# Identification of a crystal with a prescribed ionisation energy among films with (100) faces

Calculations with HSE06@PBE in GPAW are used to find, among 11 films with (100) faces, a crystal whose ionisation energy equals 8.7 eV to within 0.1 eV. Only one candidate is calculated at a time. Prior to these calculations, all structures had been relaxed with PBE.

The band gap of each candidate, known from earlier calculations, is listed in the following table.

```json
[
  {"candidate": "ZrO2(100)", "crystal structure": "P4_2/mnm", "film": "7.4 Å", "band gap (eV)": 5.4},
  {"candidate": "ZrSiO4(100)", "crystal structure": "I-4m2", "film": "5.6 Å", "band gap (eV)": 5.0},
  {"candidate": "GeSnO4(100)", "crystal structure": "Cmmm", "film": "9.8 Å", "band gap (eV)": 1.9},
  {"candidate": "ZrHfO4(100)", "crystal structure": "I-4m2", "film": "8.1 Å", "band gap (eV)": 5.9},
  {"candidate": "Mg2ZnO3(100)", "crystal structure": "C2/m", "film": "19.2 Å", "band gap (eV)": 4.2},
  {"candidate": "GaAlN2(100)", "crystal structure": "Pca2_1", "film": "5.5 Å", "band gap (eV)": 3.3},
  {"candidate": "Sr2PdO3(100)", "crystal structure": "Immm", "film": "3.6 Å", "band gap (eV)": 1.8},
  {"candidate": "CaH2(100)", "crystal structure": "Pnma", "film": "5.9 Å", "band gap (eV)": 4.4},
  {"candidate": "SiO2(100)", "crystal structure": "rutile", "film": "19.0 Å", "band gap (eV)": 6.4},
  {"candidate": "MgSiO3(100)", "crystal structure": "C2/m", "film": "20.8 Å", "band gap (eV)": 5.0},
  {"candidate": "GaInAsP(100)", "crystal structure": "Pmn2_1", "film": "8.3 Å", "band gap (eV)": 1.8}
]
```

Earlier results for films with (100) faces show that those with a larger band gap mostly have a higher ionisation energy. This was used to guide the choice of candidates.

Starting with GaAlN2(100), a value of 6.5 eV is obtained. As the value falls short of the target, a candidate with a larger band gap is chosen, namely ZrO2(100) (5.4 eV), which yields 8.7 eV. This crystal is thus the one sought, and no further candidates were calculated. In total, two runs were made.